Target: a mean nearest-neighbour distance of 2.544 Å for InS (Pnnm), within 0.001 Å. Calculations with PBE in VASP 6.6.1 search over biaxial strain in the (100) plane. The search is limited to runs at 0, +1.2, +2.4 and +3.6 %.

A first calculation at +3.6 % yields 2.560 Å. So far the result is too high, and stretching a crystal usually moves its atoms apart. The search therefore moves to +1.2 %: 2.549 Å. The last two runs, joined by a straight line, point to about +0.1 %. 0 % is the closest available and gives 2.544 Å. That is close enough to 2.544 Å, within tolerance, so no further run is made.